At which biaxial strain in the (001) plane does LaYTe6 (Amm2) have a volume per atom of 30.341 Å³? Tolerance 0.060 Å³. Runs use PBE+D3(BJ) in GPAW 26.7.0. The available settings are 0, +0.8, +1.6 and +2.4 %. Nothing in between can be run.

First calculation at +2.4 % gives 30.837 Å³.

The result is too high. From physics, stretching a crystal usually gives it more volume. So the search goes to +0.8 %. It gives 30.214 Å³.

Results at +0.8 % and +2.4 % bracket the target. Tried +1.6 %. Got 30.530 Å³.

No setting meets the target. The target of 30.341 Å³ lies between the results for +0.8 % and +1.6 %. Neither result is within the tolerance. The closest is +0.8 %, with 30.214 Å³. A straight line between the two results reaches 30.341 Å³ at about +1.12 %.